At what biaxial strain in the (001) plane does the minimum direct gap of TaNbO5 (Pm) reach 2.20 eV, within 0.02 eV? Calculations with PBEsol in Quantum ESPRESSO answer this question. The settings open to calculation are 0, +1, +2 and +3 %.

At 0 %, the calculation yields 2.43 eV. The opening run sat at one end of the range of settings. Its value is too high. This leaves only the settings on one side. The search continues with +1 %, which yields 2.19 eV. This lies within the tolerance. The search ends here. By interpolation, a value of precisely 2.20 eV corresponds to about +0.96 %.